Selecting from selenium vacancies by their defect formation energies

Which of 17 selenium vacancies has a defect formation energy of 2.7 eV, within 0.1 eV? To answer this, PBE+D3(BJ) calculations are run in VASP on one candidate after another. Earlier calculations provide the maximum shift of a host atom of each candidate, and the table below summarises them.

| candidate | crystal structure | defect | max. shift of a host atom (Å) |
|---|---|---|---|
| Pt3TeSe2S3 | Cm | Se vacancy (site 2 of 2), cell of 26 atoms | 0.1 |
| SnSeS | P3m1 | Se vacancy (site 2 of 3), cell of 35 atoms | 0.6 |
| Sb2Se3 | Pnma | Se vacancy (3-fold site), cell of 39 atoms | 0.6 |
| GeSn3Se8 | P2/m | Se vacancy (site 2 of 4), cell of 23 atoms | 0.4 |
| HfSnSe4 | P-3m1 | Se vacancy (next to 3 Sn), cell of 23 atoms | 0.6 |
| TiPtSe4 | P-3m1 | Se vacancy (next to 3 Ti), cell of 23 atoms | 0.3 |
| Bi4Se3 | R-3m | Se vacancy (3-fold site), cell of 27 atoms | 0.2 |
| W4Se7S | P3m1 | Se vacancy (site 6 of 7), cell of 35 atoms | 0.1 |
| W3MoSe4S4 | Pm | Se vacancy (site 1 of 4), cell of 23 atoms | 0.1 |
| TiPtTe2Se2 | Pm | Se vacancy (next to 1 Pt and 2 Ti), cell of 23 atoms | 0.2 |
| MoSeS | P3m1 | Se vacancy (site 2 of 4), cell of 35 atoms | 0.0 |
| W3MoSe7S | P3m1 | Se vacancy (site 5 of 7), cell of 35 atoms | 0.0 |
| ZrSnSeS3 | P3m1 | Se vacancy, cell of 23 atoms | 0.1 |
| WSe2 | P6_3/mmc | Se vacancy, +0.8% biaxial strain in the (0001) plane, cell of 23 atoms | 0.1 |
| Mo4TeSe7 | P3m1 | Se vacancy (site 3 of 7), cell of 35 atoms | 0.1 |
| TiSn2Se6 | R-3 | Se vacancy, cell of 35 atoms | 0.4 |
| WMo3Se8 | Pmm2 | Se vacancy (site 1 of 4), cell of 23 atoms | 0.1 |

The choice was guided by a trend seen in earlier results for selenium vacancies, namely that a larger maximum shift of a host atom mostly comes with a lower defect formation energy.

The search begins with the Se vacancy in SnSeS, for which the calculation gives 1.4 eV. This is too low, so a crystal with a smaller maximum shift of a host atom is tried next: the Se vacancy in GeSn3Se8, whose maximum shift of a host atom is 0.4 Å. It gives 0.8 eV. The result for the Se vacancy in GeSn3Se8 moved away from the target, contrary to the rule of thumb, which shows that the maximum shift of a host atom is not the only factor. The search nevertheless continues. Since the result lies below the target, the next candidate should have a smaller maximum shift of a host atom. This is the Se vacancy in MoSeS, with 0.0 Å, and its calculation gives 2.8 eV. The result agrees with the target of 2.7 eV within the tolerance, and the search among the crystals ends here.